Finding the pressure that brings CoNi4Cu2Pt (P3m1) to a chosen lattice parameter c

This search asks which pressure gives CoNi4Cu2Pt (P3m1) a lattice parameter c of 32.896 Å, to within 0.040 Å. Each step is an EAM calculation in LAMMPS. Only the settings 0, 2.5, 5 and 7.5 GPa are available for calculation.

A first calculation at 5 GPa yields 32.809 Å.

The value so far is too low. Since pressure usually shortens the lattice parameters, the next run moves to 2.5 GPa, which gives 33.013 Å. Neither 2.5 GPa nor 5 GPa hits the target within the tolerance, although these neighbouring settings bracket 32.896 Å. The closest result belongs to 5 GPa, at 32.809 Å. Drawing a straight line between the two gives an estimate of about 3.9 GPa for where the target lies.